## Finding the biaxial strain in its plane that gives NbReWS6 (single layer) a target minimum direct gap

Here I determine, with r2SCAN calculations in GPAW 26.7.0, the biaxial strain in its plane at which NbReWS6 (single layer) has a minimum direct gap of 1.43 eV within 0.01 eV. I could only run the calculations at 0, +1.2, +2.4 and +3.6 %.

The first run, at 0 %, gives 1.50 eV.

At the extreme setting used first, the computed value is too high. The remaining settings lie on a single side, and +2.4 % is taken next. It gives 1.33 eV.

A linear estimate from the last two runs puts the target near +1.0 %, so I run at +1.2 %, the closest available setting. It gives 1.43 eV.

That is close enough to the target of 1.43 eV, and the search ends here.

For reference, here are all of these runs in the order in which I carried them out.

| strain (%) | minimum direct gap (eV) |
|---|---|
| 0 | 1.50 |
| 2.4 | 1.33 |
| 1.2 | 1.43 |